**Worked exercise: setting the mean nearest-neighbour distance of TaPtS4 (P2/m) through the pressure**

Task: find the pressure that gave TaPtS4 (P2/m) a mean nearest-neighbour distance of 2.428 Å, to within 0.001 Å. The calculations were done with PBE+D3(BJ) in GPAW. The available settings were 0, 1, 2 and 3 GPa, and no calculations were made between or beyond them.

The first run, at 3 GPa, gave 2.419 Å.

The result so far was too low. Since pressure usually brings the atoms closer together, the next run used 2 GPa, which gave 2.422 Å.

According to a straight line through the two latest points, the target lay near 0.0 GPa. A run at 0 GPa, as close to this as possible, gave 2.428 Å.

This was within the tolerance of the target, and the search ended after three runs.